At which pressure does the volume per atom of Sr3Hf2SnO9 (P4/mmm) reach 13.251 Å³, within 0.030 Å³? This is answered with r2SCAN calculations in VASP. Calculations can be carried out only at the following settings: 0, 2.5, 5 and 7.5 GPa.

A first run at 2.5 GPa yields 13.527 Å³.

Physically, pressure lowers the volume per atom. The value so far being too high, the next run uses 5 GPa and produces 13.352 Å³.

From a linear estimate through the last two runs, the target lies near 6.4 GPa. The run at 7.5 GPa, the closest available, gives 13.188 Å³.

None of the available settings gives a result within the tolerance. The target of 13.251 Å³ falls between the results of the neighbouring settings 5 GPa and 7.5 GPa. 7.5 GPa is the closer of the two, with 13.188 Å³, and a straight line between both results meets the target at about 6.5 GPa.